# Matching a required mean nearest-neighbour distance within a set of crystals of two elements

Among 10 crystals of two elements, a crystal with a mean nearest-neighbour distance of 1.874 Å, within 0.030 Å, was sought. Candidates were calculated one after another using optB88-vdW in CP2K 2026.2.

For each candidate, the mean atomic mass was known beforehand:

| candidate | structure | mean atomic mass (u) |
|---|---|---|
| TaB2 | P6/mmm | 67.52 |
| Si3Ge2 | Imm2 | 45.90 |
| RuMo | P-3m1 | 98.51 |
| TiZn3 | Cu3Au type | 61.00 |
| SnS2 | P6_3mc | 60.94 |
| LiIn | CsCl type | 60.88 |
| ZrI4 | P2/c | 119.76 |
| TiN | zinc blende | 30.94 |
| WS2 | P6_3/mmc | 82.65 |
| LaB6 | Pm-3m | 29.11 |

The choice was guided by earlier results for crystals of two elements: in most of them, a higher mean atomic mass came with a larger mean nearest-neighbour distance. ZrI4 was calculated first and gave 2.799 Å. Being too high, the value called for a crystal with a lower mean atomic mass. Si3Ge2, at 45.90 u, was chosen and gave 2.394 Å. The result was above the target, so the next candidate had a lower mean atomic mass. This was LaB6 (29.11 u), which gave 1.861 Å. Its result lay close enough to the target of 1.874 Å, so this was the crystal that was looked for.